# InAlN2 (R-3m): finding the biaxial strain in the (0001) plane that gives a chosen static permittivity

We seek the biaxial strain in the (0001) plane at which the static permittivity of InAlN2 (R-3m) comes to 31.32, within 0.20. Each run is a calculation with PBEsol in VASP 6.6.1. Calculations can be run only at the settings -0.5, 0, +0.5 and +1 %.

A first calculation at 0 % gives 28.67.

The result lies below the target. A single run cannot reveal the trend, so the next run is at +0.5 %. The value there is 29.87.

A straight line through the last two runs reaches the target at about +1.10 %. The nearest available setting is +1 %, and it gives 31.24.

This value is close enough to the target of 31.32. No further run is needed.

All of these runs are collected in the following table. They appear in the order in which they were carried out.

| strain (%) | static relative permittivity |
|---|---|
| 0 | 28.67 |
| 0.5 | 29.87 |
| 1 | 31.24 |